We want to find the biaxial strain in the (10-10) plane at which the mean nearest-neighbour distance of Al2SbAs (P3m1) reaches 2.477 Å, within 0.002 Å. We answer this with calculations using PET-MAD-S 1.6 in UPET. Only the following settings are possible for the runs: -3.6, -2.4, -1.2 and 0 %.

The first result, at 0 %, is 2.525 Å. The value so far is too high. We know that stretching a crystal usually moves its atoms apart. So the next run used -1.2 %. It gave 2.508 Å. We draw a straight line through the last two results. It meets the target at about -3.4 %. So we run at -3.6 %, the closest available setting, and get 2.477 Å. That is close enough to the target of 2.477 Å. The search stops here.